The question addressed was at which shear strain between [100] and [010] the mean nearest-neighbour distance of ZrTi3Si3Ge (Pm) attains 2.499 Å, within 0.001 Å. It was answered by r2SCAN calculations performed with VASP 6.6.1. The accessible settings are restricted to 0, +1.8, +3.6 and +5.4 %, and no runs are possible at any other value.

A first calculation was made at 0 %, yielding 2.524 Å.

A value above the target was obtained in the first run, which used a setting at one end of the range. The search is therefore continued on the one remaining side, with +1.8 %. The result is 2.515 Å.

According to a straight line through the last two runs, the target lies at about +5.0 %. The closest setting available, +5.4 %, gave 2.499 Å.

With 2.499 Å at +5.4 %, the target of 2.499 Å is met. The search required three runs.